Reaching a target volume per atom in Pd2TeSe3 (P2_1) by varying the biaxial strain in the (010) plane

Goal: a volume per atom of 20.260 Å³ for Pd2TeSe3 (P2_1), within 0.020 Å³, by choosing the biaxial strain in the (010) plane. Method: PBEsol, run in VASP 6.6.1. Runs are available only at -2.25, -1.5, -0.75 and 0 %.

We begin at -1.5 %. The result is 20.209 Å³.

At this point the value is too low. A known fact helps here: stretching a crystal usually gives it more volume. It points the search toward 0 %. The value for 0 % is 20.432 Å³.

The target is bracketed by -1.5 % and 0 %. A run at -0.75 %, inside that range, gives 20.304 Å³.

No available setting meets the target of 20.260 Å³. The neighbours -1.5 % and -0.75 % bracket it. Both results miss by more than the tolerance. The nearer one is -0.75 %, at 20.304 Å³. Between the two, a straight line crosses the target near -1.10 %.

The runs above are summarized in the table below. They appear in the order in which they were made.

```
strain (%)  volume per atom (Å³)
-1.5                      20.209
0                         20.432
-0.75                     20.304
```